Adjusting strain along [0001] under uniaxial stress in In2Au (R3m) until the Fermi velocity matches the target

Goal: a Fermi velocity of 10.55 ×10⁵ m/s for In2Au (R3m), within 0.01 ×10⁵ m/s, by tuning the strain along [0001] under uniaxial stress. Calculations: PBE in CP2K. For this, I am restricted to runs at -1.5, -0.75, 0, +0.75 and +1.5 %.

Run 1 at 0 %: 10.57 ×10⁵ m/s. Above target. One run is not enough to choose a direction, so next is +0.75 %, giving 10.52 ×10⁵ m/s. No setting hits the target. 0 % and +0.75 % are neighbours, and 10.55 ×10⁵ m/s lies between their results, but neither is within tolerance. The closest is 0 % with 10.57 ×10⁵ m/s. A straight line between the two reaches 10.55 ×10⁵ m/s at about +0.30 %.